Among 10 crystals of space group R-3c, we looked for one with a band gap on the k-point mesh of 2.53 eV, within 0.10 eV. The band gap on the k-point mesh was calculated with PBE+U in VASP, candidate by candidate. Gaps under 0.1 eV are given as zero. The mean atomic mass did not need calculating. It was known for all candidates, as follows.

| candidate | mean atomic mass (u) |
|---|---|
| EuAl7Au3 | 84.70 |
| Mg3FeIrO6 | 37.91 |
| Sr3FeRuO6 | 46.89 |
| Sr3MnIrO6 | 55.09 |
| Ca3ScFeO6 | 28.82 |
| Ca3TiNiO6 | 29.34 |
| Sr3CrInO6 | 47.79 |
| Ca3FeRuO6 | 33.92 |
| Ba3FeRuO6 | 60.45 |
| V2CdB2O7 | 28.99 |

Among crystals of space group R-3c, a higher mean atomic mass had mostly gone with a smaller band gap on the k-point mesh in earlier results. We used this to choose.

First came Sr3MnIrO6. Its band gap on the k-point mesh was 0.00 eV.

That was too low. So a crystal with a lower mean atomic mass came next: Ca3ScFeO6, with 28.82 u. It gave 2.48 eV.

This crystal met the target of 2.53 eV. The search ended.